Target volume per atom for Ba2TaBiO6 (P4/mmm): search over pressure

At which pressure does the volume per atom of Ba2TaBiO6 (P4/mmm) come to 14.72 Å³, within 0.07 Å³? Calculations with LDA in VASP are used to answer this. Calculations are available only at the following settings: 0, 4, 8 and 16 GPa.

The first run, at 0 GPa, gives 15.34 Å³. It is known that pressure lowers the volume per atom. As the value was too high, the search moved to 4 GPa, and the result was 14.92 Å³. Moving further in the same direction, the next run at 16 GPa gives 13.95 Å³, since the last step was not sufficient. Linear estimation from the last two runs places the target near 6.5 GPa. The closest available setting, 8 GPa, gives 14.55 Å³. The target of 14.72 Å³ falls between the results for 4 GPa and 8 GPa, which are neighbouring settings. Both results miss it by more than the tolerance. The nearest is 8 GPa, which gives 14.55 Å³. On a straight line between the two, the target corresponds to roughly 6.2 GPa.

The following table summarizes every run described in the text, in the sequence in which it was performed.

| pressure (GPa) | volume per atom (Å³) |
|---|---|
| 0 | 15.34 |
| 4 | 14.92 |
| 16 | 13.95 |
| 8 | 14.55 |